Searching elemental crystals for a given elastic constant C44

Here's a search through 9 elemental crystals for an elastic constant C44 of 36.8 GPa (tolerance 1.0 GPa). Each elastic constant C44 is a PET-MAD-S 1.6 calculation in UPET 0.3.1, done one candidate at a time. For each candidate, the volume per atom is already available from earlier calculations:

| candidate | volume per atom (Å³) |
|---|---|
| Mg (bcc) | 22.492 |
| Li (bcc) | 21.364 |
| Au (fcc) | 17.818 |
| Cs (bcc) | 117.578 |
| Sb (Pm-3m) | 29.267 |
| Ge (P4_32_12) | 20.847 |
| Sn (P6_3/mmc) | 35.574 |
| Lu (fcc) | 28.262 |
| C (P6_3/mmc) | 5.639 |

The earlier results for elemental crystals point to a trend: a larger volume per atom mostly goes along with a lower elastic constant C44. That's what guides the choice here.

The first candidate is Li, and its elastic constant C44 comes out at 10.1 GPa. That's too low, so next is a crystal with a smaller volume per atom: Au, at 17.818 Å³. It gives 26.4 GPa. Too low. Moving to a smaller volume per atom, the next candidate is C (5.639 Å³), which gives 438.5 GPa. After three runs, I have to report that the search came up empty. The results and the search rule both point to a volume per atom somewhere between 5.639 Å³ and 17.818 Å³, and there's no untried candidate in that interval. Au's value of 26.4 GPa was the nearest we got.